Target: lattice parameter c of Al5GaAs6 (Cm) at 9.71 Å ± 0.06 Å. Variable: share of Al replaced by B. Method PBE, program GPAW 26.7.0. Runs are available only at 0, 20, 60, 80 and 100 %.

Start at 60 %. Result: 8.84 Å. Below target, direction unknown from one point. Second run at 0 % gives 9.67 Å. 0 % gives 9.67 Å, which meets the target of 9.71 Å. Two runs in total.